At which share of S replaced by Te does the band gap of InS (single layer) come to 1.29 eV, within 0.04 eV? Calculations with PBE+D3(BJ) in CP2K answer this. The accessible settings are limited to 0, 25, 50, 75 and 100 %.

At 25 %, the first result is 1.85 eV. The result is above the target. A second run at 50 % is needed to see which way to go, and it gives 1.62 eV. By a linear estimate, the target lies at about 86 %. Running at the nearest available setting, 75 %, gives 1.43 eV. From a straight line through the two latest results, the target falls at roughly 93 %. The closest available setting is 100 %. It yields 1.27 eV. This is within tolerance of the target, and the search ends.